### Tuning the band gap of Li8PbO6 (R-3) by biaxial strain in the (11-20) plane

Target: a band gap of 2.28 eV for Li8PbO6 (R-3), with a tolerance of 0.01 eV. The setting to vary is the biaxial strain in the (11-20) plane, and the calculations use PBEsol in SIESTA. Only the settings -3, -2, -1 and 0 % are available, so the search is limited to these values.

Run one is at 0 %. It gives 2.22 eV. The value from the first run, made at the extreme setting, is too low. With only one direction left, we take -1 % next. The result is 2.28 eV. That result is close enough to the target of 2.28 eV, and we stop after two runs.